# Screening sheets that contain niobium for density of states near the Fermi level

Which of 13 sheets that contain niobium has a density of states near the Fermi level of 0.923 states/eV per atom, to within 0.030 states/eV per atom? The density of states near the Fermi level is obtained candidate by candidate from r2SCAN+D3(BJ) calculations in VASP.

Values of mean nearest-neighbour distance for the candidates, obtained in earlier calculations, are collected in the table below.

```
candidate           form  mean nearest-neighbour distance (Å)
NbW3SeS7    single layer                               2.4194
NbS2            3 layers                               2.4708
NbWSe4      single layer                               2.5453
NbW3S8          2 layers                               2.4102
TaNbPdS6    single layer                               2.3997
NbBSe           2 layers                               2.2953
NbSnSe4     single layer                               2.6272
Nb2PdS6         2 layers                               2.3986
NbSe2           4 layers                               2.5972
NbSnS4      single layer                               2.4975
NbMoSe4         2 layers                               2.5465
Nb2CS2          2 layers                               2.3351
Nb2PdSe3S3  single layer                               2.4409
```

Earlier calculations on sheets that contain niobium indicate that mean nearest-neighbour distance and density of states near the Fermi level mostly rise together: a larger mean nearest-neighbour distance usually accompanies a higher density of states near the Fermi level. The candidates are chosen accordingly. The search begins with Nb2PdSe3S3, whose density of states near the Fermi level comes out as 0.155 states/eV per atom. This is too low, so a crystal with a larger mean nearest-neighbour distance is taken next: NbSe2, whose mean nearest-neighbour distance is 2.5972 Å. It gives 0.899 states/eV per atom. With its result inside the tolerance, this crystal is the one sought, and no further candidates are examined.